The target was a density of states near the Fermi level of 0.55 states/eV per atom for HfWN2 (P-6m2), within 0.02 states/eV per atom, reached by varying the thickness of a film with (11-20) faces. The calculations used PBE in GPAW 26.7.0. Runs were possible only at 4.4, 5.9, 7.4 and 8.8 Å.

Run 1 was made at 4.4 Å and gave 0.82 states/eV per atom. Since the opening run sat at the edge of the available settings and came out too high, only one direction was left to search. 7.4 Å followed and returned 0.56 states/eV per atom. This was close enough to 0.55 states/eV per atom to end the search. In total it took two runs.